**Step by step: screening crystals that contain phosphorus for their band gap**

The task is to pick, from 11 crystals that contain phosphorus, the one whose band gap is 1.651 eV within 0.060 eV. We work through the candidates one by one, using PW91 in Elk. Before these calculations, the crystal structures had been relaxed with a different method, PBE.

Before starting, it helps to list what we already know: the mean atomic mass of every candidate.

```
candidate       mean atomic mass (u)
Ga2AsP (P-4m2)                 61.34
Al2GaP3 (P3m1)                 36.10
GaInP2 (P-4m2)                 61.62
MoP (WC type)                  63.46
AlInP2 (P3m1)                  50.94
LiMgP (P4/nmm)                 20.74
AlSbP2 (R3m)                   52.67
AlBP2 (P3m1)                   24.93
AlInP2 (R3m)                   50.94
GaAlP2 (P3m1)                  39.66
GaAlP2 (P-4m2)                 39.66
```

Earlier results for crystals that contain phosphorus show that those with a higher mean atomic mass mostly have a smaller band gap. We can use this to guide our choice.

First up is Ga2AsP, for which we obtain 0.751 eV. To bring the value up toward the target, we try GaAlP2 (P3m1), with a lower mean atomic mass of 39.66 u. The result is 1.508 eV. From a linear estimate through the last two points, the target lay near a mean atomic mass of 35.56 u. The nearest candidate left was Al2GaP3, with 36.10 u. Its result was 1.615 eV. This crystal matches the target closely enough, and the search is complete.